The target is a mean nearest-neighbour distance of 2.2379 Å for ZnCdO2 (P4/mmm), within 0.0005 Å. The setting to vary is biaxial strain in the (100) plane. Each run uses LDA in SIESTA. The settings at which a calculation may be performed are restricted to 0, +1.2, +2.4 and +3.6 %.

At 0 %, the first run yields 2.2311 Å. So far the result was too low. It is known that stretching a crystal usually moves its atoms apart. That pointed to +1.2 % as the next setting. The run gave 2.2361 Å. The direction was right. The step was too short. So +2.4 % is next, and it gives 2.2376 Å. This result is within the tolerance. In total the search used three runs.